At which biaxial strain in the (001) plane does the volume per atom of Cu3AuSn4 (C2) come to 19.801 Å³, within 0.020 Å³? This is answered with calculations using r2SCAN in the unnamed code. At settings other than -1, -0.5, 0, +0.5 and +1 %, no runs could be done.

At −1 %, the first calculation gives 19.507 Å³. Up to this point the value was too low. It is known that stretching a crystal usually gives it more volume, so the search moved to −0.5 % and obtained 19.608 Å³.

A linear estimate based on the last two runs points to about +0.46 %. We therefore run at +0.5 %, the closest available setting, and obtain 19.814 Å³. This is within the tolerance, so the search ended after three runs.